Using PBEsol in the unnamed plane-wave code, we calculate the band gap of 12 crystals that contain magnesium one by one until a value of 2.5 eV, within 0.1 eV, is found. As a guide, the following table lists the known mean atomic mass of each candidate.

```
candidate,mean atomic mass (u)
Mg6Se5S (C2/m),47.73
MgZnF4 (I4_1md),27.61
MgZn3O4 (P4/mmm),35.56
Mg2Zn3S5 (R3m),40.51
Mg2GeSnAs4 (I-4),67.45
MgHg5Te3Se3 (P3m1),137.25
MgCd3Co2O6 (P31m),47.95
Mg3ZnAg2 (P6_3/mmc),59.01
Mg6CdO7 (R-3m),26.45
Mg2ZrTiO6 (P4/mcc),28.37
MgO (R3m),20.15
MgZn4O5 (I-4m2),36.58
```

Earlier results for crystals that contain magnesium show that those with a higher mean atomic mass mostly have a smaller band gap. We use this to guide the choice among the candidates. The search opens with Mg2GeSnAs4, which gives 0.6 eV. This is too low, so the next candidate should have a lower mean atomic mass. We take Mg6CdO7, with a mean atomic mass of 26.45 u, and obtain 2.6 eV. This is close enough to the target of 2.5 eV, so this is the crystal we set out to find.